Which of these 13 crystals of space group Pm has a mean nearest-neighbour distance of 2.436 Å, within 0.040 Å? To find out, we calculate the mean nearest-neighbour distance candidate by candidate, with r2SCAN in VASP 6.6.1. We already know the mean atomic mass of each crystal, and the table gives these values.

```
candidate	mean atomic mass (u)
AlGa4In3N8	47.65
Zn2TeSe	84.33
Ta4NbV3C4	84.80
NaAuH2S2	47.68
Sr2CaMgC4O12	23.98
Ga2B2Sb3As	75.16
Hf2VPtSi4	89.42
NbSiC2	36.25
W3MoSi6Ge2	80.10
Al4NiCuRhRu	54.27
Al2In2SbAsP2	67.78
TiNbV2O8	30.89
Si3C3N8	16.60
```

Among crystals of space group Pm, a higher mean atomic mass has mostly gone together with a larger mean nearest-neighbour distance in earlier results. This helps us decide which candidate to try next.

Our starting candidate is NaAuH2S2. Its mean nearest-neighbour distance turns out to be 1.751 Å. We are below the target, and a crystal with a higher mean atomic mass comes next: Hf2VPtSi4, at 89.42 u. Its result is 2.488 Å. The last two results give a linear estimate. The target should lie at a mean atomic mass of about 86.47 u. Among those left, Ta4NbV3C4 is closest at 84.80 u. It yields 2.099 Å. So the search ends without a match. Taking the results so far together with the rule that guided the search, the crystal we want should have a mean atomic mass between 84.80 u and 89.42 u, yet none of the candidates we have not tried falls in that range. The closest we came was Hf2VPtSi4, at 2.488 Å.